Calculations with PBE in VASP were used to find at which biaxial strain in the (001) plane the density of AgAu5 (P2/m) came to 16.726 g/cm³, within 0.020 g/cm³. Only the settings -1.2, 0, +1.2 and +2.4 % were open to calculation.

The first run, at 0 %, gave 16.885 g/cm³. The result up to this point was too high. Because stretching a crystal usually lowers its density, the setting was changed to +2.4 %. This gave 16.577 g/cm³.

A linear estimate from the last two runs gave about +1.2 %, and the calculation was therefore made at +1.2 %, the nearest setting, yielding 16.720 g/cm³. This lay within the tolerance, and no further settings were tried.